### Looking among crystals that contain tantalum for a given minimum direct gap

Among 14 crystals that contain tantalum, I want the one whose minimum direct gap comes to 4.14 eV within 0.10 eV. The minimum direct gap is calculated with LDA in GPAW, candidate by candidate.

Table of volume per atom for the candidates, taken from earlier calculations:

```
candidate   structure  volume per atom (Å³)
YTaO4            P2/c                  11.7
LiTaO3           Cmcm                  13.5
Sr2ScTaO6      P4/mmm                  12.8
LuTaSiGeO8      I-4m2                  11.0
TaAlSn2O6      P4/mmm                  11.6
TaAlO4          I-4m2                  11.2
YTaGe2O6        Fm-3m                  13.5
TaAlSiGeO8      I-4m2                   9.9
TaCu3Te4        P-43m                  24.1
ScTaO4          P-4m2                  10.0
LaTaO4          P-4m2                  12.0
TaVO5              Pm                  11.9
YScTa2O8           P2                  11.5
TaAu3S4         P-43m                  24.6
```

I go by a trend from earlier results for crystals that contain tantalum: the ones with a larger volume per atom mostly have a smaller minimum direct gap.

The first crystal I calculate is Sr2ScTaO6, with a minimum direct gap of 1.34 eV. Too low, so next a crystal with a smaller volume per atom: ScTaO4, at 10.0 Å³. It gives 2.90 eV. Below target, so I go to TaAlSiGeO8, with a smaller volume per atom of 9.9 Å³, and get 4.07 eV. This crystal meets the target of 4.14 eV, and the search is over.